## On finding a specified mean nearest-neighbour distance among crystals of three elements

The question is which of 10 crystals of three elements has a mean nearest-neighbour distance of 2.58 Å, within 0.03 Å. The mean nearest-neighbour distance is calculated for one candidate at a time with r2SCAN+D3(BJ) in VASP 6.6.1. The candidates are listed below with their mean atomic mass, which is known beforehand.

```
candidate	structure	mean atomic mass (u)
AgSe2N	Imm2	70
HfTeSe	C2/m	128
HfWSe4	Cm	113
AlIn3Se4	P1	86
NbPtS4	P-3m1	69
AlB3Sb4	Pmm2	68
Mo4Se7S	P3m1	81
SnSiO4	Cmmm	35
Ti4SeS7	P3m1	41
HfTiS6	Pm	52
```

For crystals of three elements, previous calculations indicate that the mean nearest-neighbour distance is mostly larger where the mean atomic mass is higher. The candidates are selected on this basis.

The search begins with AgSe2N. Its mean nearest-neighbour distance is 1.89 Å.

This is too low, so a crystal with a higher mean atomic mass is taken next: HfTeSe, with a mean atomic mass of 128 u. It gives 2.73 Å.

By a linear estimate, the target corresponds to a mean atomic mass of about 118 u. The candidate nearest to this, HfWSe4 at 113 u, yields 2.57 Å.

Since this crystal matches the target of 2.58 Å, the search concludes with it.